Surface energy of Mg2ZnCdO4 (P4mm) as a function of thickness of a film with (110) faces

For Mg2ZnCdO4 (P4mm), the thickness of a film with (110) faces is sought that gives a surface energy of 0.63 J/m², with a tolerance of 0.01 J/m². All runs use MACE-MPA-0 in MACE 0.3.16. The available settings are limited to 4.4, 6.6, 8.8 and 11 Å, and each run uses one of these.

The first run is made at 8.8 Å and gives 0.54 J/m².

The value falls short of the target, and one run does not show which way to go, so 6.6 Å is tried next. It gives 0.59 J/m².

Not far enough yet. The next setting, 4.4 Å, lies further in the same direction and returns 0.64 J/m².

The value is within the tolerance, which ends the search after three runs.

For reference, the complete set of runs is given below in the order of execution.

| thickness (Å) | surface energy (J/m²) |
|---|---|
| 8.8 | 0.54 |
| 6.6 | 0.59 |
| 4.4 | 0.64 |